Which of 11 crystals of space group P-42m has a volume per atom of 13.10 Å³, within 1.00 Å³? We calculate the volume per atom for one candidate at a time, with PBE in ABINIT.

The candidates and their known mean atomic masses are listed below.

```
candidate  mean atomic mass (u)
Al4Sb2AsP                  57.2
BaLi2I4                    94.1
Li2HgI4                   103.2
Sc2CdSe4                   74.0
Si6SnC                     37.4
Ga4SbAs2P                  72.7
YAl2GaN4                   33.6
ScAl2GaN4                  28.1
In2CdSe4                   94.0
Li2MgI4                    78.0
CaLi2I4                    80.2
```

Earlier results for crystals of space group P-42m show that those with a higher mean atomic mass mostly have a larger volume per atom. This guides the choice.

The first candidate is In2CdSe4, with a volume per atom of 30.34 Å³.

Above target. The next candidate, Al4Sb2AsP, has a lower mean atomic mass of 57.2 u and gives 25.90 Å³.

Too high. We move to a lower mean atomic mass and take ScAl2GaN4 (28.1 u), which gives 11.89 Å³.

Linear estimate from the last two results: mean atomic mass about 30.6 u. Nearest remaining: YAl2GaN4, with 33.6 u, giving 12.73 Å³.

This crystal is therefore the one looked for. Search complete after four runs.